The goal is a maximum zone-centre phonon frequency without LO shift of 460.61 cm⁻¹, within 9.00 cm⁻¹. We test 8 crystals that contain mercury one by one, using Stillinger-Weber in LAMMPS 22 Jul 2025.

For each candidate, the known mean atomic mass is given below.

| candidate | structure | mean atomic mass (u) |
|---|---|---|
| Zn6Hg2SeS7 | P3m1 | 68.6 |
| Hg2TeSe | P-4m2 | 151.9 |
| Cd5HgSe3S3 | Cm | 91.3 |
| Cd2Hg3Te4Se | Imm2 | 141.6 |
| ZnHg2SeS2 | Cm | 101.6 |
| Hg3Se2S | I-4m2 | 132.0 |
| HgS | P6_3mc | 116.3 |
| Zn2HgTe3 | P3m1 | 119.0 |

In earlier results for crystals that contain mercury, a lower maximum zone-centre phonon frequency without LO shift mostly comes with a higher mean atomic mass. Candidates are chosen with this in mind.

The search begins with HgS, which gives 349.07 cm⁻¹.

Since this is too low, a crystal with a lower mean atomic mass is taken next: Cd5HgSe3S3, with a mean atomic mass of 91.3 u, which gives 361.93 cm⁻¹.

Since the value is too low, we try Zn6Hg2SeS7. Its mean atomic mass of 68.6 u is lower. The result is 458.31 cm⁻¹.

The tolerance is met. The search is complete after three runs.